## Progress report: share of La replaced by Y and the lattice parameter a of La3AlO6 (Cmc2_1)

I am looking for the share of La replaced by Y at which the lattice parameter a of La3AlO6 (Cmc2_1) comes to 9.3777 Å (within 0.0200 Å), using SevenNet-0 in SevenNet. Runs are possible only at 0, 33.3, 66.7, 83.3 and 100 %, so the answer has to come from these settings.

At 83.3 % I get 8.9398 Å. The result lies below the target. To find out which way to go, I added a run at 66.7 %, with a result of 8.9622 Å. The change was in the right direction but too small. At 33.3 %, further along, the result is 9.3088 Å. The direction was right, but the step was too short. The next run, further on at 0 %, gives 9.4176 Å. The results for 0 % and 33.3 %, two neighbouring settings, bracket the target of 9.3777 Å, but both are outside the tolerance, so the search ends without a match. My closest result is 9.4176 Å, for 0 %. A straight line between the two results meets the target at about 12 %.